The degree of spin polarisation near the Fermi level of crystals of space group Fm-3m: looking for a match

Among 10 crystals of space group Fm-3m, the search is for a crystal with a degree of spin polarisation near the Fermi level of 82.20 %, allowing 1.00 %. Each candidate's degree of spin polarisation near the Fermi level is computed in turn with PBE in SIESTA 5.4.2.

Each candidate's volume per atom is known from earlier work of this kind and is shown in the following table.

```
candidate	volume per atom (Å³)
Cs2MoCl6	31.859
Ag3Mo	17.276
FeCu2H6	6.281
Ba2TiRuO6	13.062
Cs2TiAgF6	18.451
Cu3Ru	12.688
Rb2CrF6	17.886
Ba2ZrRuO6	14.080
K2MoCl6	26.639
K2CoAgF6	15.823
```

The choice of candidates is guided by a trend seen in earlier results for crystals of space group Fm-3m, in which a larger volume per atom is mostly accompanied by a higher degree of spin polarisation near the Fermi level. Beginning with Ba2ZrRuO6, the degree of spin polarisation near the Fermi level is found to be 97.23 %. Since the value is too high, the next candidate should have a smaller volume per atom. FeCu2H6, with 6.281 Å³, gives 67.77 %. A linear estimate from the last two results gives a volume per atom of about 10.101 Å³. Cu3Ru is nearest among those left. Its volume per atom is 12.688 Å³, and it gives 63.53 %. The result for Cu3Ru moved away from the target, against the rule of thumb, so the volume per atom is evidently not all that counts. The search continues. With the value below the target, Ba2TiRuO6 is chosen for its larger volume per atom of 13.062 Å³. Its result is 82.39 %. That matches the target of 82.20 %, so this crystal is the one being looked for.